**Screening crystals of space group Cm that contain nitrogen for a target density**

We sought, among 9 crystals of space group Cm that contain nitrogen, a crystal with a density of 6.27 g/cm³ to within 0.10 g/cm³. Candidates were calculated one after another with LDA using SIESTA. For all candidates, the mean atomic mass is known in advance, as listed below.

\begin{tabular}{lr}
\hline
candidate & mean atomic mass (u) \\
\hline
Sc3AlB2N6 & 22.3 \\
Al3GaIn2N6 & 38.7 \\
AlGaIn4N6 & 53.3 \\
Ga2SbN & 68.8 \\
Al4AsN3 & 28.1 \\
Y3Al2In3N8 & 48.6 \\
Ga4AsN3 & 49.5 \\
In4AsN3 & 72.0 \\
YGaN2 & 46.7 \\
\hline
\end{tabular}

Earlier results establish a tendency within crystals of space group Cm that contain nitrogen: those with a higher mean atomic mass mostly have a higher density. The candidates were chosen with this in mind.

1. The first candidate, In4AsN3, gives a density of 6.63 g/cm³.
2. The value lies above the target. The next candidate, Ga2SbN, has a lower mean atomic mass of 68.8 u and gives 6.23 g/cm³.

The result lies within the tolerance, and this crystal is therefore the one sought.